At which share of Te replaced by S does the volume per atom of LaTe (rock salt) come to 28.48 Å³, within 0.40 Å³? Calculations with r2SCAN in VASP 6.6.1 give the answer. Keep in mind that runs exist for 0, 33.3, 66.7 and 100 % only.

The search begins with a run at 33.3 %. The result is 31.41 Å³. This value is too high. With only one run we cannot tell in which direction to move, so we try 0 % next and get 34.18 Å³.

A straight line through the last two runs reaches the target at about 69 %. The nearest setting available is 66.7 %, which gives 28.54 Å³. The target is reached at 66.7 %, where the value is 28.54 Å³. That took three runs altogether.